# Comparing crystals of space group Pmm2 against a target formation energy

Among 15 crystals of space group Pmm2, we look for one with a formation energy of −1.382 eV/atom, within 0.100 eV/atom, calculating each candidate separately with MACE-MPA-0 in MACE 0.3.16. The mean nearest-neighbour distance of each candidate is known from earlier calculations and is listed below.

```
candidate    mean nearest-neighbour distance (Å)
Ca2Zn2S3O                                   2.43
Ga2Cd3Pt3                                   2.62
Al2GaInSb4                                  2.71
BaZr2SnO6                                   2.19
NiIrSiGe                                    2.44
K2TaNbSe6                                   2.66
TiNbCN                                      2.21
Ba3Sn4PbO12                                 2.21
Mn4TeSe3                                    2.71
ZrTi2NbSi8                                  2.53
SnPbSeS                                     2.90
Al3Sb3AsP5                                  2.45
CaZr2PbO6                                   2.13
Al3BSb2As2                                  2.44
Zr2HfTa3N6                                  2.23
```

The choice here is guided by earlier results for crystals of space group Pmm2: a larger mean nearest-neighbour distance mostly comes with a higher formation energy.

1. The first candidate is Al3Sb3AsP5, and its formation energy comes out as −0.083 eV/atom.
2. This is too high, so a crystal with a smaller mean nearest-neighbour distance is tried next: CaZr2PbO6, whose mean nearest-neighbour distance is 2.13 Å. It gives −2.944 eV/atom.
3. A linear estimate from the last two results places the target near a mean nearest-neighbour distance of 2.30 Å. The closest remaining candidate is Zr2HfTa3N6 (2.23 Å), which yields −1.349 eV/atom.

This is the crystal that was sought, and no further candidates need to be checked.